Searching among crystals that contain aluminium for a given shear modulus

The task: find which of 14 crystals that contain aluminium reaches a shear modulus of 104.97 GPa, within 3.00 GPa, calculating one candidate at a time with PBEsol in VASP.

The volume per atom of the candidates, taken from earlier calculations, is listed below.

| candidate | structure | volume per atom (Å³) |
|---|---|---|
| Al2InSb2As | Imm2 | 28.8 |
| Cr4AlGa | P4/nmm | 12.1 |
| Ba2AlSbO6 | Fm-3m | 12.5 |
| Al2In3SbP4 | Cm | 24.9 |
| Ti3Al2W | P4/mmm | 15.8 |
| AlGaIn2SeS3 | Pm | 22.0 |
| AlIn3 | Cu3Au type | 23.5 |
| Al3Bi2As | P3m1 | 28.8 |
| Al3InSb2As2 | Pmm2 | 27.2 |
| Al2SbP | Pmm2 | 24.5 |
| Al8RuOs3 | Immm | 13.8 |
| ZrTaAl2 | P4/mmm | 17.5 |
| Al4SbAsP2 | P-42m | 23.1 |
| Al4Sb3As | Amm2 | 27.7 |

In earlier results for crystals that contain aluminium, volume per atom and shear modulus mostly move in opposite directions, a larger volume per atom coming with lower values of shear modulus. The next candidate is chosen accordingly. For AlIn3, the first candidate, the shear modulus is 5.92 GPa. The value is too low, so Cr4AlGa is tried next for its smaller volume per atom of 12.1 Å³. It gives 106.66 GPa. This crystal is the one looked for, found after two runs.